Calculations with PBE, performed in the unnamed code, are used to find the strain along [010] under uniaxial stress that brings the transverse strain of NaCo5O3F5 (Cm) to -0.427 % within 0.080 %. The set of settings for which runs are possible is limited to -3, -1.5, +1.5 and +3 %.

A first run at +3 % gives -0.767 %. It is known that a crystal that is stretched in one direction usually shrinks across it. With the value so far too low, -1.5 % was therefore calculated next, giving 0.458 %. A linear estimate from the last two runs places the target at about +1.8 %. The calculation is therefore performed at +1.5 %, the closest available setting, and yields -0.427 %. The result therefore agrees with the target of -0.427 % within the tolerance, so no further runs were made. In total, three runs were required.

The calculations discussed in this section are collected below, listed in the order in which they were made.

```
strain (%)  transverse strain (%)
3                          -0.767
-1.5                        0.458
1.5                        -0.427
```